# Which share of W replaced by Zr gives WMo (Pmmm) the wanted lattice parameter a

The task was to set the share of W replaced by Zr so that WMo (Pmmm) had a lattice parameter a of 3.176 Å, within 0.002 Å. Calculations with EAM in LAMMPS answered it. Runs were possible only at 0, 6.25, 12.5 and 25 %.

The first run was at 12.5 %. It gave 3.184 Å. This was too high. With one run only, the direction was unknown. A run at 0 % gave 3.166 Å.

From the last two runs, a straight line gave about 6.9 %. We took 6.25 %, the closest available. It gave 3.175 Å. That fell within the tolerance. No further run was needed.